### Looking for a target maximum atomic orbital moment among phosphorus-doped crystals

Here's the question. We have 8 phosphorus-doped crystals. Which one has a maximum atomic orbital moment of 0.008 μB, within 0.001 μB? We calculate the maximum atomic orbital moment with PBEsol+SOC in VASP, one candidate at a time. One thing to know: the crystal structures came from an earlier relaxation with HSE06. First, the maximum atomic spin moment of each candidate. These come from earlier calculations.

```
candidate  crystal structure                     defect  max. spin moment of an atom (μB)
MgAl2O4                 Cmcm  P-doped, cell of 70 atoms                             0.342
YGaO3                 P6_3cm  P-doped, cell of 30 atoms                             0.241
LaVO4                 P2_1/c  P-doped, cell of 24 atoms                             0.562
ZnGeO3                  Pnma  P-doped, cell of 40 atoms                             0.272
Li2O                    Pnma  P-doped, cell of 48 atoms                             0.298
CaMoO4                I4_1/a  P-doped, cell of 24 atoms                             0.294
MgWO4                   P2/c  P-doped, cell of 24 atoms                             0.549
Bi2S3O12                C2/c  P-doped, cell of 34 atoms                             0.386
```

For phosphorus-doped crystals, a larger maximum atomic spin moment mostly goes with a larger maximum atomic orbital moment. That is what earlier results show. So it guides our choice.

First candidate: P-doped Li2O. Result: 0.000 μB. The value is too low, so we move to a larger maximum atomic spin moment. We take P-doped Bi2S3O12 (0.386 μB) and get 0.007 μB. That is close enough to 0.008 μB. We are done after two runs.